Which biaxial strain in its plane brings the minimum direct gap of Bi2Sb4Te6Se3 (single layer) to 1.130 eV, give or take 0.020 eV? Runs with r2SCAN in VASP 6.6.1 settle it. All geometries had first been relaxed with PBE, a different method from the one used here. The available runs cover 0, +1, +2 and +4 % and nothing in between.

At +2 %, the first calculation yields 0.889 eV. This falls short of the target, but with only one result the direction is unclear. A second run at +1 % gives 1.012 eV. Treating the change between the last two runs as linear, we expect the target near 0.0 %. The run at 0 %, the nearest available, gives 1.132 eV. This lies close enough to the target to end the search.